Worked exercise: from a list of 14 films that contain zinc, identify one with a surface energy of 1.19 J/m², give or take 0.05 J/m². The calculations use MACE-MPA-0+D3(BJ) in MACE and are done one by one. For each candidate the mean nearest-neighbour distance has been calculated before, and the values are listed in the table.

| candidate | crystal structure | film | mean nearest-neighbour distance (Å) |
|---|---|---|---|
| ZnSe2(110) | Pa-3 | 6.6 Å | 2.4427 |
| ZnS(11-20) | R3m | 5.8 Å | 2.2884 |
| Mg2ZnCd2S5(100) | Imm2 | 8.0 Å | 2.3998 |
| ZnSnO3(001) | C2/m | 6.0 Å | 1.9603 |
| ZnO(10-10) | wurtzite | 14.2 Å | 1.9528 |
| MgZn4O5(110) | I4/mmm | 6.4 Å | 2.1340 |
| MgZnSeS(11-20) | P3m1 | 8.1 Å | 2.3699 |
| Mg5ZnO6(10-10) | P31m | 5.0 Å | 1.9382 |
| MgZnSe2(11-20) | P3m1 | 4.1 Å | 2.4224 |
| ZnSe(110) | zinc blende | 12.2 Å | 2.4276 |
| ZnSn2O5(001) | Cmcm | 10.3 Å | 1.9971 |
| MgZn3O4(11-20) | P3m1 | 6.5 Å | 1.9292 |
| MgZnPI(11-20) | P3m1 | 4.3 Å | 2.3755 |
| MgZnTe2(11-20) | R3m | 8.8 Å | 2.6615 |

Among films that contain zinc, a larger mean nearest-neighbour distance has mostly gone with a lower surface energy in earlier results, and this guides which candidate to try.

The search opens with MgZnPI(11-20), which gives 0.43 J/m².

Too low, so a smaller mean nearest-neighbour distance is wanted. We take ZnSnO3(001) (1.9603 Å), which yields 0.91 J/m².

The target has not been reached, and so the next choice is Mg5ZnO6(10-10), with a smaller mean nearest-neighbour distance (1.9382 Å). This gives 1.70 J/m².

The result is above the target. The next candidate should have a larger mean nearest-neighbour distance, and ZnO(10-10), at 1.9528 Å, gives 1.21 J/m².

So this is the crystal we were seeking, and no further candidates need be examined.